Using WC in SIESTA, we calculate the ionisation energy of candidates from a set of 8 films with (11-20) faces that contain phosphorus, one at a time, until one lies within 0.1 eV of 5.7 eV. We did not relax the structures with the same method. They had already been relaxed with PBE. From earlier calculations we already know the band gap of every candidate. The values are collected here:

| candidate | crystal structure | film | band gap (eV) |
|---|---|---|---|
| GaBP2(11-20) | P3m1 | 8.8 Å | 0.6 |
| Al2In3As2P3(11-20) | R3m | 6.2 Å | 0.6 |
| AlGa2P3(11-20) | P3m1 | 7.8 Å | 1.3 |
| Al2Ga3P5(11-20) | R3m | 3.9 Å | 2.0 |
| GaAlP2(11-20) | R3m | 9.7 Å | 1.0 |
| In2SbP(11-20) | P3m1 | 6.7 Å | 0.7 |
| ZnGeAsP(11-20) | R3m | 4.0 Å | 1.1 |
| Ga2AsP(11-20) | R3m | 4.0 Å | 1.8 |

We can use a trend from earlier results here. For films with (11-20) faces that contain phosphorus, those with a larger band gap mostly also have a higher ionisation energy.

First we calculate Al2In3As2P3(11-20) and get 5.2 eV.

We are below the target. The next crystal, Ga2AsP(11-20), has a larger band gap (1.8 eV) and gives 5.4 eV.

To bring the result up, we choose Al2Ga3P5(11-20), whose band gap of 2.0 eV is larger. Its result is 5.6 eV.

That matches the target within the tolerance, and the search ends with this crystal.